Our task is to find a crystal. It should have a Debye temperature of 288 K, within 5 K. The candidates are 12 crystals that contain zinc, and we calculate them one by one with Stillinger-Weber in LAMMPS 22 Jul 2025.

The mean atomic mass does not need to be calculated. The table below gives it for every candidate.

| candidate | mean atomic mass (u) |
|---|---|
| Zn3Cd2TeSe4 (Imm2) | 86 |
| Zn2TeSe (Pmn2_1) | 84 |
| ZnHgSe2 (P3m1) | 106 |
| Zn4Te2SeS (C2) | 78 |
| ZnCd3SeS3 (Pm) | 72 |
| Zn5Hg2Te6Se (Imm2) | 112 |
| ZnCd2S3 (Imm2) | 64 |
| CdZnS2 (Pmc2_1) | 60 |
| Zn7Se5S2 (R3m) | 65 |
| ZnCd5SeS5 (P31m) | 72 |
| ZnCd2HgSe2S2 (Pm) | 89 |
| ZnCd5Se4S2 (P3m1) | 84 |

Earlier results for crystals that contain zinc show a trend. Those with a higher mean atomic mass mostly have a lower Debye temperature. We use this to guide our choice. The first candidate is Zn2TeSe. Its Debye temperature comes out as 274 K. The result is below what we want. We turn to Zn4Te2SeS, which has a lower mean atomic mass of 78 u. Its calculation gives 286 K. This is the crystal we were looking for. The search stops here.